Target density for Co (hcp): search over the pressure

The aim is to find the pressure at which Co (hcp) has a density of 9.79 g/cm³, to within 0.02 g/cm³. Calculations use PBEsol in VASP. Calculations can be done at 0, 2.5, 5, 7.5 and 10 GPa only.

The first run, at 0 GPa, gives 9.49 g/cm³.

The value so far is too low. Since pressure raises the density, the next setting is 2.5 GPa. It gives 9.58 g/cm³.

Drawing a straight line through the last two results gives about 8.3 GPa. At 7.5 GPa, the nearest setting, the result is 9.76 g/cm³.

The last step went the right way but not far enough. The next run is at 10 GPa. It gives 9.84 g/cm³.

Between 7.5 GPa and 10 GPa there is no further setting to try. Their results enclose 9.79 g/cm³, yet neither is within the tolerance. The closer one is 7.5 GPa, at 9.76 g/cm³. A linear estimate places the target near 8.4 GPa.